## Screening of crystals of space group C2/m that contain platinum for a target maximum atomic spin moment

To identify a crystal with a maximum atomic spin moment of 2.653 μB (tolerance 0.080 μB) among 14 crystals of space group C2/m that contain platinum, PBEsol calculations were run in GPAW for one candidate at a time.

Values of the density of states near the Fermi level from earlier calculations are given for all candidates in the table that follows.

```
candidate   DOS within 0.2 eV of the Fermi level (states/eV per atom)
Co2PdPt                                                           1.1
FeCoPt                                                            0.9
Co3Pt2                                                            1.0
Co2PtIr                                                           1.3
Ni2PdPt                                                           1.5
FeCo2Pt                                                           1.2
Ni4Pt                                                             1.6
Fe3Ni2Pt                                                          0.6
VPt2Te2Se4                                                        0.6
Co2NiPt                                                           1.0
Fe2PdPt                                                           0.8
CoNi2Pt3                                                          1.2
Co4NiPt2                                                          1.2
Ni3Pt2                                                            1.4
```

For crystals of space group C2/m that contain platinum, previous results indicated that a higher density of states near the Fermi level was mostly accompanied by a smaller maximum atomic spin moment. This trend was used to choose the next candidate.

The search began with Co3Pt2, which gave 1.792 μB. Since the value fell short of the target, the next candidate had a lower density of states near the Fermi level. This was Fe3Ni2Pt (0.6 states/eV per atom), which gave 2.638 μB. The calculation for Fe3Ni2Pt gave 2.638 μB, which met the target of 2.653 μB.